At which biaxial strain in the (0001) plane does the mean nearest-neighbour distance of Eu2TeSe (R-3m) reach 3.173 Å, within 0.002 Å? Calculations with SevenNet-l3i5 in SevenNet 0.13.0 answer this. Runs are possible only at -1.6, -0.8, 0, +0.8 and +1.6 %.

With 0 % as the starting point, the value is 3.153 Å. The value so far is too low. Since stretching a crystal usually moves its atoms apart, the next run moves to +1.6 %, which gives 3.174 Å. The target of 3.173 Å is met within the tolerance, and the search is complete after two runs.